Selecting from crystals of space group Pmm2 by mean nearest-neighbour distance

To find a mean nearest-neighbour distance of 2.45 Å within 0.02 Å among 16 crystals of space group Pmm2, candidates are calculated one at a time with r2SCAN in VASP. The table gives the known mean atomic mass of each candidate.

```
candidate    mean atomic mass (u)
In3SbAsP                    95.35
HfSiC2                      57.65
TaWSiGe                    116.38
WMoSiN                      80.47
CoNiSiGe                    54.59
Zn4SeS3                     54.58
Sr2HfPbO6                   65.69
HfAlCoCu                    81.99
GaCu6Sb                     71.59
Ta2Nb2AsP3                  89.44
AlGa5As4P2                  61.44
Al4Ni2PtIr                  76.58
HfTa2NbSi4                  93.20
NiPtW2                     155.36
Sr2ZrTiO6                   41.03
NiCu2Ag3Sn2                 93.35
```

Previous results for crystals of space group Pmm2 link a higher mean atomic mass mostly to a larger mean nearest-neighbour distance, and the choice is based on this. Ta2Nb2AsP3 comes first and gives 2.54 Å. This is too high, so a crystal with a lower mean atomic mass follows: WMoSiN (80.47 u), which gives 2.27 Å. A linear estimate from the last two results places the target at a mean atomic mass of about 86.45 u. The closest remaining candidate is HfAlCoCu, at 81.99 u, which gives 2.46 Å. This is the crystal sought, and the search ends.